# Screening crystals that contain gallium by effective hole mass

I looked for one of 12 crystals that contain gallium with an effective hole mass of 0.18 mₑ within 0.03 mₑ, calculating the candidates one by one with r2SCAN in VASP.

For each candidate, the band gap is known from earlier work, and I've listed it below.

| candidate | band gap (eV) |
|---|---|
| Al5GaSb2P4 (Cm) | 0.92 |
| Ga3AlAs4 (P3m1) | 1.08 |
| K2GaInS4 (I-4) | 2.74 |
| ScAl2GaP4 (Pm) | 1.82 |
| Al2Ga3InN6 (R3) | 2.45 |
| Al3GaSb3As (R3m) | 0.62 |
| LiGaTe2 (I-42d) | 2.07 |
| CaGaSnH (P3m1) | 0.50 |
| CsGaCl3 (Fm-3m) | 2.03 |
| Ga3InAs4 (I-42m) | 0.61 |
| AlGaIn2Sb4 (Pmm2) | 0.44 |
| AlGa5Sb6 (P3m1) | 0.48 |

For crystals that contain gallium, previous results suggest that where the band gap is larger, the effective hole mass is mostly larger too. I let that guide the search. I started with Al5GaSb2P4, which came out at 0.32 mₑ. Being above the target, this pointed towards a smaller band gap, so I took CaGaSnH next, with a band gap of 0.50 eV, and got 0.10 mₑ. A linear estimate from the last two points suggests a band gap of roughly 0.65 eV. The closest remaining candidate is Al3GaSb3As at 0.62 eV, which gave 0.19 mₑ. This crystal fits the target, so no further candidates needed checking.